Finding the strain along [0001] under uniaxial stress that gives MgZnO2 (R-3m) a target density

The aim is to find the strain along [0001] under uniaxial stress at which MgZnO2 (R-3m) has a density of 5.324 g/cm³ to within 0.004 g/cm³, using AM05 in Quantum ESPRESSO. Only -3, -2, -1 and 0 % can be used as settings for the runs.

A first calculation at -3 % yields 5.354 g/cm³. Because stretching a crystal usually lowers its density, a result that is too high calls for a move towards -2 %. That run gives 5.326 g/cm³. That meets the tolerance, and the search finishes after two runs.